Here the share of Ga replaced by Al is varied until the refractive index of Ga2TeS2 (I4_1md) lies within 0.01 of 2.29. Every run uses r2SCAN and the unnamed program. Only the settings 0, 25, 50, 75 and 100 % can be computed. Intermediate values are not available.

The opening run is made at 25 %, and it returns 2.38. We are above the target, but with only one point we cannot say which way to move. A run at 50 % gives 2.34. A straight line through the last two runs reaches the target at about 81 %. The nearest available setting is 75 %, which gives 2.30. This lies within the tolerance, so we are finished after three runs.